**Screening sheets that contain bismuth for a target minimum direct gap**

Which of 9 sheets that contain bismuth has a minimum direct gap of 1.529 eV, to within 0.060 eV? To answer this, the minimum direct gap is calculated for one candidate at a time, with PBE+D4 in VASP 6.6.1. Previous calculations provide the mean nearest-neighbour distance of each candidate, and the table below gathers them together.

```json
[
  {"candidate": "Bi2Te3", "form": "3 layers", "mean nearest-neighbour distance (Å)": 3.099},
  {"candidate": "Bi2Se2S", "form": "turned 180°, Se over Bi", "mean nearest-neighbour distance (Å)": 2.874},
  {"candidate": "AlBiS3", "form": "single layer", "mean nearest-neighbour distance (Å)": 2.420},
  {"candidate": "BiTeI", "form": "3 layers", "mean nearest-neighbour distance (Å)": 3.114},
  {"candidate": "Bi2S3", "form": "single layer", "mean nearest-neighbour distance (Å)": 2.776},
  {"candidate": "Bi2Te2Se", "form": "3 layers", "mean nearest-neighbour distance (Å)": 3.054},
  {"candidate": "Bi2Se3", "form": "parallel, Se over a deeper Se", "mean nearest-neighbour distance (Å)": 2.901},
  {"candidate": "BiClO", "form": "single layer", "mean nearest-neighbour distance (Å)": 2.568},
  {"candidate": "BiSbSe3", "form": "parallel, Se over a deeper Se", "mean nearest-neighbour distance (Å)": 2.860}
]
```

Earlier results for sheets that contain bismuth show that those with a larger mean nearest-neighbour distance mostly have a smaller minimum direct gap. This guides the choice of the next candidate.

Starting with Bi2Se2S, we obtain a minimum direct gap of 0.613 eV. As the result lies below the target, the next choice is BiClO, with a smaller mean nearest-neighbour distance of 2.568 Å. It gives 3.474 eV. From the last two results, a straight line suggests a mean nearest-neighbour distance of about 2.776 Å. The remaining candidate closest to this is Bi2S3 (2.776 Å), giving 1.488 eV. Since this agrees with 1.529 eV, the crystal sought has been found, after three runs.